## A target formation energy among crystals of space group R3m that contain chlorine

The question: which of 9 crystals of space group R3m that contain chlorine has a formation energy of -1.2817 eV/atom, within 0.1000 eV/atom? We calculate the formation energy with PBEsol in the unnamed code, one candidate at a time.

Each candidate's mean atomic mass is known in advance, and the table lists it.

| candidate | mean atomic mass (u) |
|---|---|
| Ba2ClF3 | 61.18 |
| Au2BiCl | 159.59 |
| Cd2BiCl | 117.31 |
| Cd2PCl | 72.81 |
| Cs2TiBr3Cl3 | 73.31 |
| Cd2AsCl | 83.80 |
| Au2PCl | 115.09 |
| Au2SbCl | 137.79 |
| Ca2ClF3 | 28.77 |

Earlier results give a guide for crystals of space group R3m that contain chlorine: when the mean atomic mass is higher, the formation energy is mostly higher as well.

We begin with Cd2AsCl, which gives -0.3355 eV/atom. Too high, so we move to a lower mean atomic mass and try Ba2ClF3 (61.18 u), which gives -3.5441 eV/atom. A linear estimate from the last two results points to a mean atomic mass of roughly 77.13 u. The closest remaining candidate is Cs2TiBr3Cl3, at 73.31 u, which gives -1.8131 eV/atom. Let's close this search. Our rule and the runs so far tell us the right crystal should sit between 73.31 u and 83.80 u in mean atomic mass. There is no remaining candidate in that interval. Of everything we computed, Cs2TiBr3Cl3 came closest, with -1.8131 eV/atom.